Calculations with PBEsol in GPAW 26.7.0 determine the share of Hf replaced by Ti at which the mean nearest-neighbour distance of ZrHf3O8 (P-42m) comes to 2.069 Å, within 0.008 Å. Settings other than 0, 33.3, 66.7 and 100 % are not available.

The first run, at 100 %, gives 1.907 Å. The first run sat at one end of the settings and fell short of the target. Only one side is left to search, so 33.3 % comes next, with 1.990 Å. Right direction, too short a step. The next run, further on at 0 %, gives 2.070 Å. This meets the target within the tolerance, and no further runs are needed.